For ZnCdTeSe (R3m), the share of Te replaced by S is varied until the density is 5.633 g/cm³ within 0.030 g/cm³. All runs use PBEsol in VASP 6.6.1. The settings open to calculation are 0, 33.3, 66.7 and 100 %, and no others.

The search starts at 66.7 %, with a result of 5.348 g/cm³. Too low, with no direction known from one run. A second run at 100 % yields 5.103 g/cm³. A straight line through the last two runs reaches the target at about 28 %. The nearest available setting, 33.3 %, gives 5.540 g/cm³. The change was in the right direction but insufficient, so 0 % is next: 5.688 g/cm³. No setting meets the tolerance. The target of 5.633 g/cm³ lies between the results for the neighbouring settings 0 % and 33.3 %, but neither is close enough. The closer is 0 %, with 5.688 g/cm³. A straight line between the two reaches the target at about 12 %.